The question here is which biaxial strain in the (001) plane brings the mean nearest-neighbour distance of Zn3Te2S (C222) to 2.462 Å, within 0.002 Å. I ran PBEsol in GPAW 26.7.0 to find it. The available runs cover -2.4, -1.2, 0, +1.2 and +2.4 % and nothing in between.

I start at 0 % and get 2.448 Å. At this point the value was too low, and it is known that stretching a crystal usually moves its atoms apart. Following that, I tried +1.2 %, which gave 2.457 Å. A straight line through the last two runs reaches the target at about +1.9 %. The nearest setting available is +2.4 %, which gives 2.466 Å. The search ends without a match. The target, 2.462 Å, falls between the results for the neighbouring settings +1.2 % and +2.4 %, and neither of them is close enough. I list +2.4 % as the nearest, with 2.466 Å. Interpolating linearly between the two, I would expect the target at about +1.9 %.